The aim is to find, among 15 crystals of space group Pmmn, one with a band gap of 1.23 eV to within 0.10 eV. Each candidate was calculated in turn with r2SCAN in the unnamed code.

Previous calculations provide the formation energy for every candidate, listed below.

| candidate | formation energy (eV/atom) |
|---|---|
| NaSbSe2 | -0.7179 |
| VCu3 | 0.1516 |
| CuIr | 0.1072 |
| CuRh | 0.0624 |
| BaSrO4 | -2.0812 |
| Ta2SiC | -0.3431 |
| ScAlN2 | -1.7245 |
| AlCu | -0.1614 |
| YScN2 | -2.0271 |
| Ta2O5 | -3.0749 |
| ZrHfO4 | -3.7368 |
| Gd4BiSbO4 | -2.8699 |
| CuPt | -0.1136 |
| NaV2O5 | -2.5672 |
| V2O5 | -2.4667 |

Going by earlier results for crystals of space group Pmmn, candidates with a higher formation energy should mostly have a smaller band gap, so the choice is made on that basis. First up is BaSrO4: its band gap comes out at 2.92 eV. Above the target, hence a higher formation energy: NaSbSe2, with -0.7179 eV/atom, gives 0.25 eV. The value is too low, so the next candidate, ScAlN2, has a lower formation energy (-1.7245 eV/atom). It yields 1.28 eV. This is the crystal sought, so the search ends here.